Which of 11 crystals that contain gold has a Fermi velocity of 3.8 ×10⁵ m/s, within 0.3 ×10⁵ m/s? The Fermi velocity is calculated with LDA in GPAW, one candidate at a time. Structures were relaxed beforehand with r2SCAN.

The mean atomic mass of each candidate is already known:

| candidate | structure | mean atomic mass (u) |
|---|---|---|
| ZnAu3 | Cmmm | 164.1 |
| Au3Si | Fm-3m | 154.7 |
| LiAuSn2 | P-3m1 | 110.3 |
| AgAu3 | Cmmm | 174.7 |
| AuSn | CsCl type | 157.8 |
| CaCdAu2 | Heusler | 136.6 |
| TlAuSe2 | I-4m2 | 139.8 |
| CuAgAuSn | P3m1 | 121.8 |
| AuHg2Bi | F-43m | 201.8 |
| GaAuS2 | P-3m1 | 82.7 |
| Ni2AuSn | F-43m | 108.3 |

The choice is guided by earlier results for crystals that contain gold: where the mean atomic mass is higher, the Fermi velocity is mostly higher as well. The search starts with AgAu3, which gives 12.2 ×10⁵ m/s. Too high, so next is GaAuS2, with its lower mean atomic mass (82.7 u). It comes out at 3.8 ×10⁵ m/s. This is the crystal the search was for, and no further candidate is checked.